Among 12 crystals of three elements, we search for one with an effective hole mass of 1.27 mₑ, within 0.09 mₑ. Candidates are calculated one at a time with PBEsol in GPAW with local orbitals. The underlying structures come from a prior relaxation with PBE. Earlier calculations give the band gap of each candidate, listed below.

| candidate | band gap (eV) |
|---|---|
| Ga2CdTe4 (I-4) | 0.979 |
| HfAg4S4 (I-42m) | 0.968 |
| ZnBe3O4 (Amm2) | 3.436 |
| InTlTe2 (I4/mcm) | 0.494 |
| CsInI2 (P-3m1) | 2.288 |
| MoPb2O5 (C2/m) | 2.801 |
| Li3PO4 (Pmn2_1) | 5.757 |
| TlBiF4 (P-42_1m) | 3.607 |
| MgGa2Se4 (I-42m) | 1.028 |
| InBiF4 (P2_1) | 3.042 |
| ZrSi2C3 (P6_3mc) | 0.562 |
| WPb2O5 (C2/m) | 3.033 |

Earlier results for crystals of three elements show that those with a larger band gap mostly have a larger effective hole mass, which guides the choice.

1. MgGa2Se4 comes first and gives 0.67 mₑ.
2. To raise the result, CsInI2 is chosen for its larger band gap of 2.288 eV. It gives 1.21 mₑ.

The result is within tolerance, and the search ends with this crystal after two runs.